## Screening crystals of space group P3m1 that contain selenium for a given band gap

This brief looks among 11 crystals of space group P3m1 that contain selenium for one with a band gap of 1.36 eV, with a tolerance of 0.07 eV. Runs use r2SCAN in the unnamed code, one candidate at a time.

For guidance, here is the mean atomic mass of each candidate, known beforehand.

```
candidate    mean atomic mass (u)
Zn3Cd3Se2S4                    68
MgCd3Se2S2                     73
MgCd5Se6                       88
CdHg2Se3                      125
CdSnTeSe                      109
Zn3CdTe3Se                     96
Cd3Te2Se                      112
Zn3HgSeS3                      71
HgPbTeSe                      154
Mg4TeSe2S                      52
Cd2PbSe3                      111
```

Within crystals of space group P3m1 that contain selenium, earlier results link a higher mean atomic mass to a smaller band gap in most cases. I let this steer the search. First, CdSnTeSe: 0.00 eV. Too low. I pick Mg4TeSe2S, with a lower mean atomic mass of 52 u, and get 2.24 eV. Drawing a straight line through the last two points, I expect the target at a mean atomic mass of roughly 74 u. I pick MgCd3Se2S2 (73 u) and get 1.41 eV. This crystal meets the target, which ends the search after three runs.